Finding the biaxial strain in the (0001) plane that gives HfRhGe (P-62m) a set volume per atom

We sought the biaxial strain in the (0001) plane at which the volume per atom of HfRhGe (P-62m) reached 16.386 Å³ to within 0.020 Å³, using PET-OMat-S calculations in UPET. The available runs covered -3, -2, -1 and 0 % and no other settings.

The first run, at -3 %, gave 16.234 Å³. The result so far was too low. It is known that stretching a crystal usually gives it more volume, so -2 % was chosen next and gave 16.339 Å³. Moving further in the same direction, we ran at -1 % and obtained 16.458 Å³. No setting met the tolerance. The target of 16.386 Å³ lay between the results for -2 % and -1 %, which are neighbouring settings, but neither was close enough. The closest was -2 %, at 16.339 Å³, and a straight line between the two results reached the target at about -1.6 %.

For reference, the table gives every run in the order it was made.

| strain (%) | volume per atom (Å³) |
|---|---|
| -3 | 16.234 |
| -2 | 16.339 |
| -1 | 16.458 |